# Screening of crystals that contain magnesium for a target band gap

The search concerns which of 10 crystals that contain magnesium has a band gap of 1.336 eV to within 0.300 eV. Candidates are evaluated one by one using HSE06@PBE in GPAW 26.7.0. Structural relaxation was performed separately, using r2SCAN, before the properties were computed. The following table gives the mean atomic mass of each candidate, which is known in advance.

| candidate | mean atomic mass (u) |
|---|---|
| MgO (wurtzite) | 20.15 |
| MgCdSn2O4 (Pm) | 54.77 |
| MgSO4 (Cmcm) | 20.06 |
| MgZn2Se3 (Imm2) | 65.33 |
| MgCdS2O8 (Amm2) | 27.40 |
| MgPb4Se2S3 (Cm) | 110.72 |
| Mg2PbTe2Se (Imm2) | 98.33 |
| MgSiP2O8 (Amm2) | 20.19 |
| CaMg3F8 (Pm-3m) | 22.08 |
| Mg6Sb3As (R-3m) | 58.60 |

In previous results for crystals that contain magnesium, the mean atomic mass and the band gap tend to move in opposite directions, so a higher mean atomic mass is taken to indicate a smaller band gap when candidates are selected.

1. The search begins with MgO, for which a band gap of 5.150 eV is calculated.
2. A higher mean atomic mass is sought next because the value is too high, and MgZn2Se3, with a mean atomic mass of 65.33 u, gives 2.675 eV.
3. A linear estimate from the last two results puts the target near a mean atomic mass of 89.77 u. The nearest remaining candidate, Mg2PbTe2Se, with 98.33 u, yields 1.819 eV.
4. The result lies above the target, and the next candidate is therefore MgPb4Se2S3, whose mean atomic mass is higher at 110.72 u. A value of 1.073 eV is obtained.

With this value, the target of 1.336 eV is reached, and this crystal was taken as the answer after four runs.